### Search of crystals of space group Immm for a target formation energy

Among 12 crystals of space group Immm, one with a formation energy of -0.913 eV/atom, within 0.070 eV/atom, is sought. Calculations use MACE-MPA-0 in MACE, one candidate per run.

Known mean nearest-neighbour distances of the candidates, from earlier calculations, are as follows.

```json
[
  {"candidate": "Y2Sc5N7", "mean nearest-neighbour distance (Å)": 2.2794},
  {"candidate": "TiTaSi2", "mean nearest-neighbour distance (Å)": 2.5899},
  {"candidate": "KNi2Sb2P2", "mean nearest-neighbour distance (Å)": 2.4891},
  {"candidate": "Hf3V2N5", "mean nearest-neighbour distance (Å)": 2.1580},
  {"candidate": "Ni2Mo", "mean nearest-neighbour distance (Å)": 2.5748},
  {"candidate": "Zr2GeO6", "mean nearest-neighbour distance (Å)": 2.1082},
  {"candidate": "Zr2TiSe6", "mean nearest-neighbour distance (Å)": 2.7250},
  {"candidate": "Ba3SrBi2", "mean nearest-neighbour distance (Å)": 3.6390},
  {"candidate": "Th2FeN3", "mean nearest-neighbour distance (Å)": 2.1553},
  {"candidate": "In3Cu", "mean nearest-neighbour distance (Å)": 2.8287},
  {"candidate": "Hf2SN2", "mean nearest-neighbour distance (Å)": 2.2227},
  {"candidate": "Ge2PbSe3", "mean nearest-neighbour distance (Å)": 2.8418}
]
```

Among crystals of space group Immm, mean nearest-neighbour distance and formation energy mostly rise together in earlier results: a larger mean nearest-neighbour distance goes with a higher formation energy. The search uses this.

Candidate 1: Hf2SN2. Result: -1.787 eV/atom. Since the value falls short of the target, Zr2TiSe6 is chosen next for its larger mean nearest-neighbour distance of 2.7250 Å. Result: -0.944 eV/atom. This crystal is the one sought. The search is complete.